# Pressure and the band gap of Ge2NF (Aem2)

Calculations with rev-vdW-DF2 in VASP are used to locate the pressure at which the band gap of Ge2NF (Aem2) equals 0.381 eV to within 0.010 eV. Runs are available only at 0, 1.5, 3 and 4.5 GPa.

At 3 GPa, the starting point, the result is 0.314 eV.

The result is below the target. To learn the direction, a run at 1.5 GPa follows, which gives 0.385 eV.

The result matches the target of 0.381 eV within the tolerance, so the search stops after two runs.

Interpolation gives about 1.58 GPa as the setting for exactly 0.381 eV.